**A target minimum direct gap among crystals that contain silicon**

The aim is to find, among 9 crystals that contain silicon, a crystal whose minimum direct gap is 1.31 eV within 0.20 eV. We calculate one candidate after another, using PBE0@PBE in GPAW 26.7.0. The crystal structures had been relaxed with LDA before these calculations.

The mean atomic mass needs no new calculation. The values for all candidates are these:

```
candidate          mean atomic mass (u)
SiGeO4 (Cmmm)                     27.45
SiGeO4 (P-42_1m)                  27.45
Si2GeN4 (P2_1/m)                  26.40
Ca4SiIBr3 (P-43m)                 61.67
SiC (zinc blende)                 20.05
Sr4SiIBr3 (P-43m)                 82.80
Si3Ge (P3m1)                      39.22
ZnIn2SiO6 (I4/m)                  41.91
SiC (R-3m)                        20.05
```

To choose the next candidate, we rely on a trend seen in earlier results for crystals that contain silicon: a higher mean atomic mass mostly comes with a smaller minimum direct gap.

1. The first candidate is Si3Ge, and its minimum direct gap comes out as 2.00 eV.
2. The result is above the target, so we pick a crystal with a higher mean atomic mass. ZnIn2SiO6, at 41.91 u, gives 2.96 eV.
3. ZnIn2SiO6 takes us further from the target, which the rule of thumb does not predict. The mean atomic mass alone does not decide the outcome, so the search goes on. To bring the result down, we choose Ca4SiIBr3, whose mean atomic mass is higher at 61.67 u. The calculation gives 1.73 eV.
4. To bring the result down, we choose Sr4SiIBr3, whose mean atomic mass is higher at 82.80 u. The calculation gives 1.33 eV.

At 1.33 eV, the value for Sr4SiIBr3 meets the target of 1.31 eV, and we stop after four runs.